This entry seeks the biaxial strain in the (001) plane at which Os2Si3 (Pbcn) has a mean nearest-neighbour distance of 2.3743 Å. A deviation of 0.0030 Å is accepted. The runs use PET-MAD-S 1.6 in UPET 0.3.1. Runs are available only at the following settings: -1.5, 0, +1.5 and +3 %.

A first calculation at +3 % yields 2.4116 Å.

The value so far is too high. It is known that stretching a crystal usually moves its atoms apart. The next setting is chosen on the side this points to. That setting is 0 %. It gives 2.3745 Å. This lies within the tolerance, and the search ends.